## Search over strain along [001] under uniaxial stress for a target density of Al2GaInN4 (Cm)

The strain along [001] under uniaxial stress giving a density of 5.018 g/cm³ ± 0.006 g/cm³ for Al2GaInN4 (Cm) is sought. Runs are made with PBE in VASP. Calculations can be carried out at 0, +1.5, +3 and +4.5 % and at no other settings.

Run 1, at +3 %: 4.947 g/cm³.

Because stretching a crystal usually lowers its density, and the value obtained so far is too low, the search was moved to +1.5 %. This run gave 4.984 g/cm³.

The linear estimate is about +0.1 %. Nearest setting: 0 %. Result: 5.022 g/cm³.

This is within the tolerance, and the search ends.